This section finds the biaxial strain in the (0001) plane that gives Si3Ge3N8 (R3) a strain normal to the plane of 0.412 %. The tolerance is 0.070 %. PBEsol calculations in Quantum ESPRESSO 7.5 are used. Runs are possible only at -1.5, -0.75, +0.75 and +1.5 %.

A first calculation at −1.5 % yields 0.769 %. The current result is too high. It is known that a crystal that is stretched in a plane usually gets thinner across it. This points to −0.75 %, which gives 0.376 %.

The target is met within the tolerance, and the search is complete. For exactly 0.412 %, interpolation between runs gives a setting of about −0.819 %.